**Finding a crystal with a set ionisation energy among films that contain antimony**

There are 10 candidates, all films that contain antimony. The goal is an ionisation energy of 4.73 eV, with a tolerance of 0.03 eV. Calculations use LDA in the unnamed code, one crystal at a time.

The table lists the mean nearest-neighbour distance for each candidate. The values come from earlier calculations.

| candidate | crystal structure | film | mean nearest-neighbour distance (Å) |
|---|---|---|---|
| Al2InBSb4(11-20) | R3m | 10.5 Å | 2.497 |
| K3Sb(110) | Fm-3m | 11.6 Å | 3.429 |
| In3Sb2P(110) | – | 14 Å, P at the surface | 2.669 |
| GaSb(11-20) | wurtzite | 10.7 Å | 2.599 |
| In3Sb2As(110) | – | 14 Å, As at the surface | 2.710 |
| Ga2SbP(110) | – | 9 Å, P at the surface | 2.428 |
| Li3Sb(11-20) | P6_3/mmc | 6.8 Å | 2.606 |
| GaInSbAs(11-20) | R3m | 8.5 Å | 2.538 |
| Ga2SbAs(11-20) | – | 8 Å, As at the surface | 2.460 |
| InSb(110) | zinc blende | 9.1 Å | 2.782 |

Earlier results for films that contain antimony show a trend. Those with a larger mean nearest-neighbour distance mostly have a lower ionisation energy. This guides the choice. Li3Sb(11-20) is calculated first. It gives 4.39 eV. The result is too low. Next is Ga2SbP(110), with a smaller mean nearest-neighbour distance (2.428 Å). It gives 5.05 eV. Linear estimate for the mean nearest-neighbour distance: about 2.514 Å. Nearest remaining candidate: Al2InBSb4(11-20), at 2.497 Å. Result: 4.74 eV. This is the crystal sought. The search ends.